# GaAs (wurtzite): setting the minimum direct gap through the choice of thickness of a film with (10-10) faces

The question is at which thickness of a film with (10-10) faces the minimum direct gap of GaAs (wurtzite) reaches 1.72 eV, within 0.04 eV. I approached it with HSE06@PBE calculations in GPAW 26.7.0. The geometries used here come from an earlier relaxation with LDA. The available settings are limited to 3.4, 6.9, 10.3 and 13.7 Å, so the answer has to be taken from among these.

At 6.9 Å, the calculation gives 1.83 eV. That is too high, and a single run does not show which way to go, so the next run was at 10.3 Å. It gave 1.74 eV. This meets the target within the tolerance. The search is complete after two runs.